Here the question is which of 15 crystals that contain nitrogen reaches a density of 10.11 g/cm³, within 0.30 g/cm³. The candidates are calculated with MACE-MPA-0 in MACE, one at a time. For each candidate we already know the mean atomic mass, as the following table shows.

\begin{tabular}{lrr}
\hline
candidate & structure & mean atomic mass (u) \\
\hline
Al5InN6 & P3m1 & 27.81 \\
Sc3Al2BN6 & C2/m & 23.64 \\
AlGa5N6 & R3 & 38.30 \\
TiNbN2 & P4/mmm & 42.20 \\
CsYCdN2 & P222 & 72.45 \\
EuSnN2 & P3m1 & 74.67 \\
ZrNbN2 & P-6m2 & 53.04 \\
Al3In3B2N8 & P3m1 & 34.94 \\
ZrTaN2 & P-3m1 & 75.05 \\
TaVN2 & Pmm2 & 64.98 \\
Sc4AlIn2N7 & I4mm & 38.18 \\
TaAlN2 & P-6 & 58.99 \\
Ta2Nb2SiN2 & I-4m2 & 86.26 \\
ZrZnAl2N4 & Pm & 33.32 \\
HfVCN & P4/mmm & 63.86 \\
\hline
\end{tabular}

The choice is guided by earlier results for crystals that contain nitrogen. In these, a higher mean atomic mass mostly comes with a higher density.

1. The search starts with ZrNbN2, which gives 7.72 g/cm³.
2. As the value falls short of the target, a crystal with a higher mean atomic mass is chosen next. This is CsYCdN2, at 72.45 u, and the result is 4.60 g/cm³.
3. Here the result for CsYCdN2 went the wrong way, against what the rule of thumb suggests. The mean atomic mass is therefore not all that counts. We continue with the search. As the value falls short of the target, a crystal with a higher mean atomic mass is chosen next. This is Ta2Nb2SiN2, at 86.26 u, and the result is 10.31 g/cm³.

With this result the search ends: this crystal is the one that was looked for.